# Screening crystals of 5 elements for a given band gap

Using r2SCAN in VASP, we calculate the band gap of 11 crystals of 5 elements one by one until a value of 2.5 eV, within 0.1 eV, is found.

For each candidate, the mean nearest-neighbour distance from earlier calculations is given below.

```
candidate           mean nearest-neighbour distance (Å)
Ti2TaPd3SiGe2 (Pm)                               2.5171
LuScTaNbO8 (P2)                                  1.9580
Cs2Y2Hg2Se3S3 (Cm)                               2.7764
Al2Ga3In2BP8 (Pm)                                2.2954
MgZn3Si2Ge2N8 (P1)                               1.8432
AlInAg2W4O16 (P2)                                1.8885
BaSrCaMoO6 (F-43m)                               2.1567
Cd2GeSnAsP3 (Cm)                                 2.4404
TiNbAl2W2C2 (P3m1)                               2.2863
ScAl2SiNO (R-3m)                                 2.0696
CdCu2SnSe2S2 (P1)                                2.3770
```

Earlier results for crystals of 5 elements show that those with a larger mean nearest-neighbour distance mostly have a smaller band gap. This guides the choice of candidates.

As the first candidate, TiNbAl2W2C2 has a band gap of 0.0 eV.

This is below the target, so a crystal with a smaller mean nearest-neighbour distance is next: MgZn3Si2Ge2N8, with 1.8432 Å. It gives 3.3 eV.

A straight line through the two most recent results meets the target at a mean nearest-neighbour distance near 1.9506 Å. The nearest remaining candidate, LuScTaNbO8 with 1.9580 Å, gives 4.2 eV.

With LuScTaNbO8, the result departs further from the target, contrary to expectation. Factors other than the mean nearest-neighbour distance therefore matter, and we continue. Since the result exceeds the target, the next candidate has a larger mean nearest-neighbour distance. This is BaSrCaMoO6 (2.1567 Å), which gives 2.5 eV.

This matches the target of 2.5 eV, so the search ends with this crystal.